For FeCo (CsCl type), the question was at which pressure its volume per atom would equal 11.121 Å³, within 0.010 Å³. It was answered with EAM calculations run in LAMMPS. The calculations could be set up only at the following settings: 0, 1.5, 3 and 4.5 GPa.

A first run was made at 0 GPa, giving 11.373 Å³. The value so far was too high. Since pressure lowers the volume per atom, the next run used 1.5 GPa, which gave 11.285 Å³. A straight line through the last two runs reached the target at about 4.3 GPa. The nearest available setting was 4.5 GPa, which gave 11.118 Å³. This met the target within the tolerance. In all, three runs were made.